## Search among films that contain sodium for a target electron affinity

Calculations with HSE06 in VASP 6.6.1 were made, one candidate at a time, to find which of 10 films that contain sodium had an electron affinity of 2.08 eV within 0.10 eV. Before these calculations, the structures had been relaxed with PBE. Each candidate's band gap, known from previous calculations, is shown in the table below.

| candidate | crystal structure | film | band gap (eV) |
|---|---|---|---|
| NaAgBrCl(11-20) | R3m | 6.2 Å | 3.873 |
| NaCuCl2(11-20) | P3m1 | 8.1 Å | 3.746 |
| Na2ClF(110) | P4/mmm | 13.3 Å | 6.673 |
| Na5Br4Cl(100) | I4/mmm | 8.4 Å | 4.785 |
| Na6PbO5(100) | I4mm | 11.7 Å | 0.826 |
| NaLuO2(001) | I4_1/amd | 5.0 Å | 4.087 |
| NaCr2HgSe4(11-20) | – | 8 Å, Hg at the surface | 0.761 |
| Na3ICl2(10-10) | P-3m1 | 11.0 Å | 4.112 |
| NaCrSe2(11-20) | – | 8 Å, Na at the surface | 1.094 |
| NaBiTeSe(11-20) | R3m | 6.5 Å | 1.189 |

The choice was guided by earlier results for films that contain sodium, in which a larger band gap mostly went with a smaller electron affinity. The calculation for Na3ICl2(10-10), taken first, gave 2.33 eV. Being too high, the result pointed to a larger band gap. Na5Br4Cl(100) (4.785 eV) was calculated next and gave 2.07 eV. This crystal met the target within the tolerance, so the search ended here.